The share of Zn replaced by Mg at which the effective hole mass of Zn2TeSe (I-42d) reaches 0.440 mₑ, within 0.010 mₑ, is sought by calculations with r2SCAN in the unnamed plane-wave code. No settings other than 0, 25, 50 and 75 % were considered in the runs.

A first run at 0 % gives 0.298 mₑ. A value that is too low was obtained in the first run, which used the extreme setting. Only one side is therefore left, and 50 % is run next, giving 0.437 mₑ. This is within the tolerance, and the search is ended.